For Mg3As2 (Pn-3m), we look for the share of Mg replaced by Cd that gives a volume per atom of 23.77 Å³ (within 0.10 Å³). Calculations with r2SCAN in the unnamed plane-wave code will tell us. Keep in mind that we cannot pick any setting we like. Runs exist for 0, 16.7, 50, 83.3 and 100 % and nothing else.

Run one, at 50 %, gives 24.41 Å³.

The value is above the target. With a single point we cannot yet see the direction. We try 100 %. The result is 25.98 Å³.

A linear estimate gives about 30 %. We pick 16.7 %, the closest available setting. The run gives 23.76 Å³.

This is within the tolerance, and the search ends. In total we made three runs.